Using Quantum ESPRESSO and LDA, we look for the pressure at which the calculated Poisson's ratio of BaO (rock salt) equals 0.330, allowing a deviation of 0.002. You are limited to the settings 0, 1.5, 3 and 6 GPa, and no runs can be made at values in between.

At 0 GPa, where we start, the calculation gives 0.296. Run one took an extreme setting and fell short. Settings on one side are all that is left. Trying 1.5 GPa gives 0.305.

If we draw a straight line through the two most recent results, it meets the target near 5.7 GPa. We therefore run at 6 GPa, the closest setting we can use, and get 0.329. The value 0.329 at 6 GPa meets the target, so we stop here, having made three runs.

The following table gathers the runs just described, keeping the order in which they were done.

\begin{tabular}{lr}
\hline
pressure (GPa) & Poisson's ratio \\
\hline
0 & 0.296 \\
1.5 & 0.305 \\
6 & 0.329 \\
\hline
\end{tabular}